**A target mean nearest-neighbour distance among crystals of three elements**

The question was which of 14 crystals of three elements reaches a mean nearest-neighbour distance of 2.58 Å within 0.04 Å, and we answered it by calculating one candidate at a time with MACE-MPA-0 in MACE 0.3.16.

The table gives the known mean atomic mass of every candidate.

```
candidate	mean atomic mass (u)
Be3B2O6 (P4_2/mnm)	13
Ga2InP3 (C222_1)	58
GdSeS (P4/nmm)	89
La4Si3O12 (R-3m)	44
Cd5CuO6 (P31m)	60
TiTaAl4 (Amm2)	56
Li4TiO4 (Cmcm)	16
CoCuTe4 (P2_1/c)	105
MoTe3O12 (Pmmm)	42
DyAuSn (P6_3mc)	159
CoNiRu2 (P3m1)	80
NiWSi2 (P4/mmm)	75
GdAuSb2 (P4/nmm)	149
Cd3TeS2 (P-3m1)	88
```

In earlier results for crystals of three elements, the mean nearest-neighbour distance was mostly larger where the mean atomic mass was higher. The search uses this as a guide. The first candidate is La4Si3O12, whose mean nearest-neighbour distance comes out as 1.93 Å. The result is under the target, so the next choice was CoCuTe4, with its higher mean atomic mass of 105 u. It gives 2.61 Å. This lies within the tolerance around the target of 2.58 Å, so this crystal is the one sought, found after two runs.